Among 11 crystals that contain titanium, a crystal with a volume per atom of 12.0 Å³, within 0.1 Å³, is sought. The candidates are calculated individually with r2SCAN+SOC in the unnamed plane-wave code. The candidates and their mean atomic mass, which is already known, are given below.

| candidate | structure | mean atomic mass (u) |
|---|---|---|
| KTi2BiO6 | Fm-3m | 43.98 |
| Ti2NbGe6 | C222 | 69.38 |
| BaCaTi2O6 | P4/mmm | 36.91 |
| Ti2Ta2CN | P3m1 | 80.61 |
| HfTi2WSi4 | Pm | 71.30 |
| TiMoC | P3m1 | 51.94 |
| ZrTiC2 | P-3m1 | 40.78 |
| TiMoN | Imma | 52.61 |
| TiWC | P3m1 | 81.24 |
| Ti4C3 | Cmmm | 32.50 |
| TiCuRhW | P4mm | 99.54 |

Among crystals that contain titanium, a higher mean atomic mass has in earlier results mostly gone together with a larger volume per atom. The search makes use of this tendency.

The first candidate is TiCuRhW, with a volume per atom of 14.3 Å³. Since the value exceeds the target, the next candidate has a lower mean atomic mass. This is Ti2NbGe6 (69.38 u), which yields 15.9 Å³. Ti2NbGe6 does not follow the expected trend: its result lies further from the target. This shows that mean atomic mass is not all that counts. The search continues. Since the value exceeds the target, the next candidate has a lower mean atomic mass. This is Ti4C3 (32.50 u), which yields 11.5 Å³. A straight line through the last two results puts the target at a mean atomic mass of about 36.69 u. Of the remaining candidates, BaCaTi2O6 comes closest (36.91 u), and it gives 12.1 Å³. Since the value is sufficiently close to the target of 12.0 Å³, this is the crystal that was being looked for. The search required four runs.